The aim is to find the biaxial strain in the (001) plane at which TaNb3C2N2 (I4/mmm) has a volume per atom of 10.69 Å³ (tolerance 0.01 Å³). Calculations were run with r2SCAN in the unnamed plane-wave code. The available settings are limited to -1.5, -1, -0.5 and 0 %.

The first run, at 0 %, gives 10.95 Å³. The value so far is too high. Since stretching a crystal usually gives it more volume, the next run used -1 %, which gave 10.78 Å³.

On a straight-line estimate the target falls at about -1.53 %, so the next run is at the nearest setting, -1.5 %. It gives 10.69 Å³. The result falls within the tolerance, which completes the search.